Selecting one of the crystals of space group Cmce by its mean nearest-neighbour distance

Target: a mean nearest-neighbour distance of 2.5196 Å ± 0.0400 Å. Candidates: 11 crystals of space group Cmce. Method: MACE-MPA-0, MACE 0.3.16, one candidate per run. Known mean atomic mass of the candidates:

| candidate | mean atomic mass (u) |
|---|---|
| LaSb2 | 127 |
| CoGe2 | 68 |
| Ca2RuO4 | 35 |
| YBi2 | 169 |
| LaAs2 | 96 |
| LaBi2 | 186 |
| NiGe2 | 68 |
| La2Ni3 | 91 |
| Ga | 70 |
| Ba4Ti3O10 | 50 |
| WBi2O6 | 78 |

For crystals of space group Cmce, previous results show that the mean nearest-neighbour distance is mostly larger where the mean atomic mass is higher. The next candidate is chosen with this in mind.

1. The first candidate is CoGe2, and its mean nearest-neighbour distance comes out at 2.4742 Å.
2. Below target. Next: Ga, higher mean atomic mass (70 u). Result: 2.5201 Å.

That identifies the crystal in question, and the search stops here.